The task is to find, among 8 crystals of two elements, one with a cohesive energy of 3.22 eV/atom, give or take 0.10 eV/atom. Candidates are calculated one by one with PBE+D3(BJ) in the unnamed plane-wave code. For each candidate, the volume per atom has already been calculated. Those values are as follows.

<table>
<tr><th>candidate</th><th>structure</th><th>volume per atom (Å³)</th></tr>
<tr><td>TiS2</td><td>P-3m1</td><td>17.96</td></tr>
<tr><td>Ti3Al</td><td>P6_3/mmc</td><td>15.91</td></tr>
<tr><td>ZnS</td><td>P6_3mc</td><td>19.42</td></tr>
<tr><td>MgF2</td><td>Pa-3</td><td>10.28</td></tr>
<tr><td>AlIr</td><td>CsCl type</td><td>13.30</td></tr>
<tr><td>HfO2</td><td>Pca2_1</td><td>11.22</td></tr>
<tr><td>AlCl3</td><td>C2/m</td><td>22.47</td></tr>
<tr><td>CoSi2</td><td>fluorite</td><td>12.44</td></tr>
</table>

Looking at earlier results for crystals of two elements, a larger volume per atom generally comes with a lower cohesive energy. This trend, limited to crystals of two elements, shapes the search. The search opens with AlIr, and the result is 6.89 eV/atom. To bring the value down, the next choice has a larger volume per atom: ZnS, at 19.42 Å³, giving 3.21 eV/atom. That settles it: this is the crystal that meets the target of 3.22 eV/atom.